Calculations with rev-vdW-DF2 in VASP 6.6.1 are used to find out at which shear strain between [1-100] and [11-20] the mean nearest-neighbour distance of BN (P6_3/mmc) equals 1.443 Å, to within 0.001 Å. Calculations are possible at 0, +1.8, +3.6 and +5.4 %. Settings in between these values are not covered.

At +5.4 %, the first calculation gives 1.430 Å. Because the first run was made at an extreme setting and came out too low, every remaining choice lies on one side of it. The workflow therefore moves to +3.6 %, and this run returns 1.436 Å. A straight line through the last two runs reaches the target at about +1.5 %. The nearest available setting is +1.8 %, which gives 1.443 Å. With this result inside the tolerance, the workflow stops, having used three runs in total.